NaLiS2 (P6_3/mmc): finding the biaxial strain in the (0001) plane that gives the wanted in-plane stress

Here we look for a biaxial strain in the (0001) plane that brings the in-plane stress of NaLiS2 (P6_3/mmc) to 1.2 GPa. The tolerance is 0.2 GPa. The runs use PBEsol in VASP. The calculations can be done at -3, -1.5, +1.5 and +3 %. No other settings are available.

We start at -3 %. The result is -2.6 GPa.

The last value was too low. Since more stretching needs more tensile stress, the right move is toward +1.5 %. The result there is 1.1 GPa.

That falls within the tolerance. We are done after two runs.